The question is at which biaxial strain in the (001) plane the mean nearest-neighbour distance of Hf2Pd (I4/mmm) reaches 2.8484 Å, within 0.0005 Å. I answered it with PBEsol calculations in the unnamed plane-wave code. The set of possible settings is fixed: -1, -0.5, 0, +0.5 and +1 %.

At +1 %, the first calculation gives 2.8573 Å.

So far the value is too high. The next setting follows from the fact that stretching a crystal usually moves its atoms apart, which points to 0 %. Its result is 2.8508 Å.

A linear estimate from the last two points puts the target near -0.37 %. The closest setting that can be run is -0.5 %, and it gives 2.8483 Å.

With this result inside the tolerance, the search is complete after three runs.

The runs from the description above, listed in the order they were done:

| strain (%) | mean nearest-neighbour distance (Å) |
|---|---|
| 1 | 2.8573 |
| 0 | 2.8508 |
| -0.5 | 2.8483 |